The question here is which of 8 crystals that contain copper has a maximum atomic spin moment of 1.635 μB, within 0.030 μB. The maximum atomic spin moment was calculated with PBE in the unnamed plane-wave code, for one candidate at a time. The geometries entering these calculations come from a prior relaxation with PBEsol. For each candidate, the density of states near the Fermi level is already known from earlier calculations, as listed below.

```
candidate            DOS within 0.2 eV of the Fermi level (states/eV per atom)
CoNi2Cu4Pt (P4/mmm)                                                        1.2
HfCo2Cu (P3m1)                                                             0.9
Mn3Cu2PtSb3 (P3m1)                                                         0.4
TiCo2Cu (P3m1)                                                             0.9
TaCo2Cu (P3m1)                                                             1.0
FeCu (R-3m)                                                                0.9
NbCo2Cu (P3m1)                                                             0.9
Co2CuW (P3m1)                                                              1.1
```

In earlier results for crystals that contain copper, the density of states near the Fermi level and the maximum atomic spin moment mostly move in opposite directions, so that a higher density of states near the Fermi level goes with a smaller maximum atomic spin moment. We use this to pick candidates.

We started with FeCu, which gives 2.327 μB. This is above the target, so we turned to Co2CuW, whose density of states near the Fermi level of 1.1 states/eV per atom is higher. Its result is 1.644 μB. The search is complete: this is the crystal being looked for.